At what biaxial strain in its plane does the film height of NbReTe2S2 (single layer) come to 3.39 Å, within 0.01 Å? To answer this, we carried out PBEsol calculations with VASP 6.6.1. Runs could be performed only at 0, +1.2, +2.4 and +3.6 %.

The first run, at +3.6 %, gives 3.35 Å.

Because the first run was made at an extreme setting and its value came out too low, the search can move in one direction only. With +2.4 %, the result is 3.39 Å.

With this, the target of 3.39 Å is met within the tolerance, and the search is finished after two runs.